**Matching a set net spin moment per atom within films that contain germanium**

Target: a net spin moment per atom of 0.934 μB, give or take 0.030 μB. Candidates: 10 films that contain germanium. Method: r2SCAN in VASP, one crystal per run. Before these calculations, the structures had been relaxed with PBE. For every candidate, the density of states near the Fermi level is available from earlier calculations. They are listed below.

```
candidate          crystal structure                     film  DOS within 0.2 eV of the Fermi level (states/eV per atom)
Na2Mn3Al5Ge5(100)                  –  10 Å, Na at the surface                                                       0.41
MnAlGe(100)                        –  10 Å, Mn at the surface                                                       0.39
MnGaGe(100)                   P4/nmm                    9.9 Å                                                       0.48
MoGeO4(010)                     Cmmm                   10.1 Å                                                       0.25
Mn3Al5Fe2Ge5(100)                  –  10 Å, Fe at the surface                                                       0.41
FeGe(001)                      P2_13                    4.7 Å                                                       0.67
MgMnGe(100)                   P4/nmm                    9.7 Å                                                       0.44
Mn3Cr2Al5Ge5(100)                  –  10 Å, Cr at the surface                                                       0.52
Al2Co3Ge(100)                      –   8 Å, Ge at the surface                                                       0.57
MnGe(001)                      P2_13                    4.8 Å                                                       0.53
```

The choice is guided by earlier results for films that contain germanium, in which a higher density of states near the Fermi level mostly meant a larger net spin moment per atom.

The first run, for MgMnGe(100), gives 1.153 μB.

Above target. Next is MnAlGe(100), with a lower density of states near the Fermi level of 0.39 states/eV per atom. Result: 0.937 μB.

This crystal meets the condition, and the search ends here.